This example shows how to search 9 crystals with the rock-salt structure for a maximum atomic spin moment of 3.931 μB, to within 0.200 μB, by calculating the maximum atomic spin moment of one candidate at a time with PBE in Elk 10.4.9. Note for beginners: the structures were not relaxed with the same method. That step was done beforehand with PBEsol.

Earlier calculations give the density of states near the Fermi level for every candidate, as shown here.

| candidate | DOS within 0.2 eV of the Fermi level (states/eV per atom) |
|---|---|
| MnS | 0.6 |
| CrN | 1.2 |
| CoH | 0.6 |
| GdS | 0.8 |
| MnN | 0.6 |
| GdAs | 0.1 |
| NiO | 0.7 |
| GdP | 0.1 |
| CeTe | 3.9 |

For crystals with the rock-salt structure, earlier results suggest that the maximum atomic spin moment is mostly smaller where the density of states near the Fermi level is higher. This is our guide in choosing the next candidate.

We begin with NiO, which gives a maximum atomic spin moment of 1.292 μB. That falls short of the target, so we choose a candidate with a lower density of states near the Fermi level, namely GdAs at 0.1 states/eV per atom. The calculation gives 6.921 μB. Too high. Following the rule of thumb, we move to a higher density of states near the Fermi level and try MnS (0.6 states/eV per atom), which gives 3.942 μB. This is close enough, so this crystal is our answer after three runs.